Screening crystals of space group R3m that contain phosphorus by band gap

Which of 8 crystals of space group R3m that contain phosphorus has a band gap of 2.38 eV, within 0.04 eV? The band gap is calculated for one candidate at a time with B3LYP in VASP. The structures were relaxed with PBEsol before these calculations.

Known beforehand is the mean atomic mass of every candidate:

| candidate | mean atomic mass (u) |
|---|---|
| Al4SbAs2P | 51.31 |
| In2AsP | 83.88 |
| AlInP2 | 50.94 |
| AlB3P2N2 | 18.67 |
| Al3In2P5 | 46.55 |
| Al2AsP | 39.96 |
| AlGaIn2P4 | 56.28 |
| Al3InP4 | 39.96 |

In crystals of space group R3m that contain phosphorus, mean atomic mass and band gap mostly move in opposite directions, according to earlier results. So a higher mean atomic mass points to a smaller band gap. This guides the choice.

AlGaIn2P4 goes first and gives 2.03 eV.

The result is below the target, so a crystal with a lower mean atomic mass comes next. This is Al2AsP, with 39.96 u. Its result is 2.70 eV.

A linear estimate from the last two results gives a mean atomic mass of about 47.75 u. The nearest remaining candidate is Al3In2P5, with 46.55 u. Its result is 2.41 eV.

This crystal matches the target. The search ends after three runs.